Searching crystals that contain aluminium for a target effective electron mass

We screened 11 crystals that contain aluminium for an effective electron mass of 0.33 mₑ, within 0.02 mₑ, by calculating one candidate at a time with r2SCAN in VASP 6.6.1.

Prior calculations supplied the minimum direct gap for the candidates, which is tabulated as follows.

| candidate | structure | minimum direct gap (eV) |
|---|---|---|
| Sc2AlN3 | Immm | 2.039 |
| CdAl2O4 | spinel | 3.409 |
| Al5GaSb6 | P3m1 | 1.003 |
| AlGaO3 | I4/mcm | 1.070 |
| Al5SbAs2P2 | Imm2 | 1.348 |
| Al5AuS8 | F-43m | 1.755 |
| La2ScAlO6 | P-6m2 | 3.766 |
| AlGa2In3P6 | Pm | 1.579 |
| ZnAlGaSe4 | I-4 | 2.532 |
| La2ScAlO6 | I4/m | 4.001 |
| Al3P2N | P3m1 | 0.589 |

The selection relied on a trend observed earlier for crystals that contain aluminium: where the minimum direct gap was larger, the effective electron mass was mostly larger as well. For Al3P2N, calculated first, the effective electron mass came out as 0.21 mₑ. To raise the result, we selected Al5GaSb6, whose minimum direct gap of 1.003 eV was larger, and obtained 0.10 mₑ. The calculation for Al5GaSb6 departed from the rule of thumb and moved the result away from the target, showing that more than the minimum direct gap mattered. We continued the search. Since the value fell short of the target, the next candidate was chosen with a larger minimum direct gap. The calculation for Sc2AlN3 (2.039 eV) yielded 0.34 mₑ. The result met the target of 0.33 mₑ within the tolerance, and this crystal was taken as the one sought.